Finding the right biaxial strain in the plane normal to [111] for a chosen minimum direct gap in BN (zinc blende)

At which biaxial strain in the plane normal to [111] does the minimum direct gap of BN (zinc blende) reach 9.44 eV, to within 0.03 eV? Calculations with r2SCAN in the unnamed code can answer that. Here the choice is restricted: a run can be set up at -2.5, -2.08, -1.67, -1.25, -0.83 and 0 %, but nowhere else.

A first calculation is made at 0 %. It returns 9.59 eV. With the first run at a limit of the range and its value too high, the remaining candidates all lie on one side. Trying -1.67 % next gives 9.25 eV.

The last two points, joined by a straight line, suggest about -0.74 %. Taking the nearest setting, -0.83 %, the result is 9.44 eV. Close enough: the search is complete.

For reference, the following table collects each run from the account above, in the order it was done.

| strain (%) | minimum direct gap (eV) |
|---|---|
| 0 | 9.59 |
| -1.67 | 9.25 |
| -0.83 | 9.44 |